For Si2GeN4 (P2_1/m), we seek the pressure giving a mean nearest-neighbour distance of 1.7281 Å, with a tolerance of 0.0020 Å, from PET-OMAD-S calculations carried out in UPET. Calculations are available only at 0, 5, 10 and 15 GPa.

At 0 GPa, the first calculation yields 1.7495 Å. The value so far is too high. Since pressure usually brings the atoms closer together, the next run used 10 GPa, which gave 1.7276 Å. The target of 1.7281 Å is thus met within the tolerance, and the search stops here. An interpolation between the runs puts the setting for exactly 1.7281 Å at about 9.77 GPa.